### Required biaxial strain in the (010) plane for a given mean nearest-neighbour distance of PdSi (Pnma)

The question is at which biaxial strain in the (010) plane the mean nearest-neighbour distance of PdSi (Pnma) reaches 2.454 Å, within 0.001 Å. I answer it with PBEsol calculations in VASP. I can run the calculation at 0, +0.8, +1.6 and +2.4 % and at no other setting.

Starting point: 0 %, with a result of 2.430 Å. The value so far is too low. Since stretching a crystal usually moves its atoms apart, I moved to +1.6 %, which gave 2.445 Å.

A straight line through the last two runs reaches the target at about +2.56 %. The nearest available setting is +2.4 %, which gives 2.453 Å. That meets the target within tolerance. I ended the search after three runs.